At which biaxial strain in the (110) plane does the volume per atom of NaAlSi (P4/nmm) come to 21.19 Å³? The tolerance is 0.03 Å³. Runs are done with PBE in VASP. The choice is limited to -1, -0.5, 0, +0.5 and +1 %. Runs at other settings are not possible.

First setting 0 %. The value comes out as 20.93 Å³.

Stretching a crystal usually gives it more volume. The value so far is too low. So +1 % is tried next. It gives 21.19 Å³.

Done. +1 %, with 21.19 Å³. Total: two runs.